**A target volume per atom among crystals that contain hafnium**

We look for a crystal with a volume per atom of 11.676 Å³, give or take 0.200 Å³, among 9 crystals that contain hafnium. Each candidate is calculated in turn with PBEsol in the unnamed plane-wave code. For every candidate we already know the mean atomic mass, as listed below.

```
candidate        structure  mean atomic mass (u)
HfTi2SiO8               Pm                    36
Zr4Hf2Ni3Pt3Ge6      P-4m2                   107
HfTaSi2               Pmmm                   104
Hf2VMo2N5              R3m                    67
HfGe5N8               R-3m                    47
Hf2NbGaO8              I-4                    54
ZrHf5CN5                Cm                    89
Zr3HfTi2N6              Cm                    53
HfNbC2                R-3m                    74
```

For crystals that contain hafnium, earlier calculations show that the volume per atom is mostly larger where the mean atomic mass is higher. We made use of this trend when choosing candidates.

The first candidate is HfTi2SiO8, and its volume per atom comes out as 10.238 Å³.

Since the value is too low, the next choice is HfGe5N8, with a higher mean atomic mass of 47 u. Its result is 10.595 Å³.

A linear estimate from the last two results gives a mean atomic mass of about 80 u. The closest remaining candidate is HfNbC2, at 74 u. It gives 11.566 Å³.

This crystal is the one the search was after. Finding it took three runs in total.